## Finding a target change in volume per atom among zirconium-doped crystals

Among 10 zirconium-doped crystals, we seek one whose change in volume per atom is 0.931 %, to within 0.060 %. Runs in MACE 0.3.16 with MACE-MPA-0 give the change in volume per atom candidate by candidate.

From earlier calculations, the candidates have the following distances to the site's neighbours:

```
candidate  crystal structure                      defect  mean distance to neighbours (Å)
Sc2GaN3                P-3m1  Zr-doped, cell of 24 atoms                            2.247
HfZn2            cubic Laves  Zr-doped, cell of 24 atoms                            3.085
NbWC                  P4/nmm  Zr-doped, cell of 24 atoms                            2.300
Hf3C2N                I4/mmm  Zr-doped, cell of 30 atoms                            2.325
Ti                       hcp  Zr-doped, cell of 36 atoms                            2.955
Ta                       bcc  Zr-doped, cell of 32 atoms                            2.926
Mg2TaN3                 C2/m  Zr-doped, cell of 36 atoms                            2.209
TiCdAg2O4              P-3m1  Zr-doped, cell of 32 atoms                            2.148
TaNbP2                    Cm  Zr-doped, cell of 36 atoms                            2.565
ScAg               CsCl type  Zr-doped, cell of 32 atoms                            3.000
```

The choice follows a trend seen in earlier results for zirconium-doped crystals. Those with a larger distance to the site's neighbours mostly have a smaller change in volume per atom.

The search begins with Zr-doped Mg2TaN3, whose change in volume per atom is 1.659 %. That is too high, so the next candidate has a larger distance to the site's neighbours: Zr-doped TaNbP2, at 2.565 Å. It gives 0.936 %. The value falls within the tolerance, which makes this the crystal the search looks for.